At which biaxial strain in the (001) plane does the birefringence of BeTe (zinc blende) equal -0.0341, within 0.0030? The question is answered by PBE calculations in Quantum ESPRESSO 7.5. These calculations used structures relaxed in advance with PBEsol. No settings other than 0, +0.75, +1.5 and +2.25 % are accessible to calculation.

The search begins at +2.25 %, where the result is -0.0509.

The value from the first run was too low, and that run already used an extreme setting. So the search can only go one way. +1.5 % comes next and gives -0.0342. This result lies within the tolerance, and the search ended.